Which biaxial strain in the (110) plane gives Co9S8 (Fm-3m) a volume per atom of 13.362 Å³, within 0.020 Å³? Calculations with r2SCAN, carried out in VASP, settle this. The accessible settings are limited to -1.5, -0.75, 0, +0.75 and +1.5 %.

At 0 %, the first calculation gives 13.488 Å³. The value so far is too high. It is known that stretching a crystal usually gives it more volume. The next run therefore uses -1.5 %, which gives 13.245 Å³. A linear estimate based on the two most recent runs gives about -0.78 %. The nearest setting available is -0.75 %, and the result there is 13.366 Å³. This meets the target of 13.362 Å³ within the tolerance. Three runs were needed in total.